**Target lattice parameter a of Sc3In2N5 (Immm) and the corresponding share of Sc replaced by Y**

The question is at which share of Sc replaced by Y the lattice parameter a of Sc3In2N5 (Immm) comes to 3.3713 Å, within 0.0090 Å. It was answered by calculations with PBE using Quantum ESPRESSO. Results can be obtained at 0, 33.3, 66.7 and 100 %, and at no other settings.

The search was begun at 0 %, where 3.2574 Å was obtained. Since the first run, at the outermost setting, gave too low a value, only one direction was left open. Accordingly, 66.7 % was examined next, and 3.3736 Å was obtained. This result is within the tolerance, so the search was concluded. By interpolation between the runs, a value of exactly 3.3713 Å would be reached at about 65.4 %.